Here is a search problem. For Ge4Se3S (Pm), at which biaxial strain in the (001) plane does the volume per atom come to 22.16 Å³ within 0.06 Å³? The runs use rev-vdW-DF2 in VASP. For this exercise, a calculation can be done at -3, -2, -1 and 0 %, but not in between or beyond these values.

Our first try is at 0 %, and it comes out at 22.95 Å³. With the result too high, we use a piece of physics: stretching a crystal usually gives it more volume. That puts the next setting at -1 %, and the calculation gives 22.57 Å³.

A straight line through the last two runs reaches the target at about -2.1 %. The nearest available setting is -2 %, and it gives 22.19 Å³. We are within the tolerance now, and the search stops.